**Adjusting the biaxial strain in the (001) plane to set the density of Ti4NbN5 (I4/m)**

The question here is at which biaxial strain in the (001) plane the density of Ti4NbN5 (I4/m) reaches 5.921 g/cm³, within 0.030 g/cm³. We answer it with PBE calculations in VASP 6.6.1. Keep in mind that calculations can be run only at -3, -1.5, 0, +1.5 and +3 %, so the answer has to be one of these settings.

A first run at 0 % yields 5.975 g/cm³. The result so far is too high, and stretching a crystal usually lowers its density. On that basis the search continues with +3 %, which returns 5.713 g/cm³.

The target lies between the results at 0 % and +3 %, so we try +1.5 %, which lies between them. It gives 5.839 g/cm³. The search ends without a match. The target of 5.921 g/cm³ falls between the results for 0 % and +1.5 %, which are neighbours among the available settings, yet both miss it by more than the tolerance. Of the two, 0 % comes closest at 5.975 g/cm³. Interpolating linearly, the target would be reached at about +0.6 %.